Here 8 crystals of four elements are searched for a shear modulus of 14.78 GPa, within 1.00 GPa, with one candidate at a time calculated by PET-OMat-S in UPET.

The volume per atom of each candidate is known from earlier calculations and is listed below.

```
candidate            volume per atom (Å³)
Al5AsP3N (Imm2)                      18.7
AlGa2In3As6 (P1)                     26.5
K4SrSe2I2 (P4/mmm)                   47.9
CoNi3Au2Sn2 (Fmmm)                   14.8
BaCaMg4Sb4 (P2/m)                    31.1
Sr2HfMnO6 (I4/m)                     12.6
Cd2Hg2SeS3 (P3m1)                    27.5
RbSr3AsSe2 (P4/mmm)                  37.7
```

The choice is guided by earlier results for crystals of four elements: in these, a larger volume per atom mostly comes with a lower shear modulus.

Calculated first, K4SrSe2I2 gives 2.39 GPa.

The value falls short, so the choice falls on a smaller volume per atom: RbSr3AsSe2 (37.7 Å³) yields 15.31 GPa.

The crystal thus meets the target within the tolerance, and the search ended.